The pressure is sought at which Se (P3_221) has a lattice parameter c of 5.1422 Å (tolerance 0.0007 Å). Runs are done with PBE+D3(BJ) in VASP 6.6.1. Only 0, 0.5, 1 and 1.5 GPa are available as settings for the runs.

A first run at 0 GPa gives a value of 5.1356 Å.

With 0.5 GPa, the next run gives 5.1419 Å. This follows from the first run, which used the outermost setting and returned a value that was too low, so only one side of the range was left to search.

This agrees with the target within tolerance, which ends the search.